# Search among crystals of four elements for a target formation energy

Among 9 crystals of four elements, a crystal with a formation energy of -2.537 eV/atom, to within 0.100 eV/atom, was sought. Candidates were calculated one after another with PBEsol, using VASP 6.6.1. The table below gives the mean nearest-neighbour distance of every candidate, as known from previous calculations.

| candidate | structure | mean nearest-neighbour distance (Å) |
|---|---|---|
| LaLuSi2O7 | C2 | 1.75 |
| AlInBSb3 | Cc | 2.44 |
| CaHgGeSb2 | P-6m2 | 2.81 |
| Cs2CdS2O6 | R-3m | 1.90 |
| Ag6SbAsO8 | P23 | 2.01 |
| ZnCdHg2S4 | Pm | 2.43 |
| ScAuSn2O6 | Pmm2 | 2.03 |
| Al3GaSb2As2 | Pm | 2.51 |
| HfTiTa2N4 | P2/m | 2.17 |

The choice of candidates was guided by earlier results for crystals of four elements, in which the formation energy was mostly higher where the mean nearest-neighbour distance was larger.

Starting with ScAuSn2O6, the calculation gave -1.553 eV/atom.

As the value exceeded the target, the next candidate was LaLuSi2O7, whose mean nearest-neighbour distance was smaller at 1.75 Å. The result was -3.289 eV/atom.

By a linear estimate from the two latest results, the target corresponds to a mean nearest-neighbour distance of about 1.87 Å. The closest remaining candidate, Cs2CdS2O6 at 1.90 Å, yielded -1.616 eV/atom.

The search ended without a match. The results so far, together with the rule that guided the search, placed the mean nearest-neighbour distance of the wanted crystal between 1.75 Å and 1.90 Å, but none of the untried candidates had a mean nearest-neighbour distance in that range. The closest result was that of LaLuSi2O7, at -3.289 eV/atom.